We search 12 crystals of the CdI2 type for a density of 4.519 g/cm³, within 0.100 g/cm³, calculating one candidate at a time with PBE in VASP 6.6.1.

Our starting point is the mean atomic mass of each candidate, listed below.

| candidate | mean atomic mass (u) |
|---|---|
| Na2Bi | 85 |
| Sn2F | 85 |
| Zr2B | 64 |
| ScAl2 | 33 |
| Zn2O | 49 |
| Ta2C | 125 |
| As2Se | 76 |
| BaY2 | 105 |
| CuH2 | 22 |
| MoN2 | 41 |
| Si2C | 23 |
| Al2Ni | 38 |

Earlier results on crystals of the CdI2 type point to a trend: where the mean atomic mass is higher, the density is mostly higher. This trend guides the choice. We start with Si2C, whose density comes out at 3.501 g/cm³. Since the value lies below the target, we move to a higher mean atomic mass and take ScAl2, at 33 u. It yields 2.838 g/cm³. Contrary to the rule of thumb, ScAl2 takes us further from the target. Clearly, the mean atomic mass is not all that counts. We need a higher value, so we choose Zn2O, with a higher mean atomic mass of 49 u. Its result is 6.642 g/cm³. Linear estimate: a mean atomic mass of about 40 u. Among the remaining crystals, MoN2 (41 u) comes nearest, and its result is 5.045 g/cm³. A straight line through the last two results puts the target at a mean atomic mass of about 38 u. Of the candidates left, Al2Ni comes nearest (38 u), and it gives 4.496 g/cm³. So this is the crystal we want. The search takes five runs in total.